To determine the biaxial strain in the (110) plane at which GaN (zinc blende) attains a band gap of 2.52 eV, within 0.03 eV, a series of G0W0@PBEsol calculations was carried out in VASP. All calculations start from geometries that had been relaxed with r2SCAN. Only the settings 0, +1, +2 and +3 % can be examined, as the runs are restricted to these values.

At 0 %, the initial run yields 2.92 eV.

With the first run placed at one end of the range of settings and its result too high, the remaining candidates all lay on one side, and the following run, at +1 %, gave 2.72 eV.

According to a linear estimate from the last two runs, the target lies near +2.0 %. At +2 %, the nearest setting available, the calculation yields 2.51 eV.

This lies within the tolerance, and the search ended there.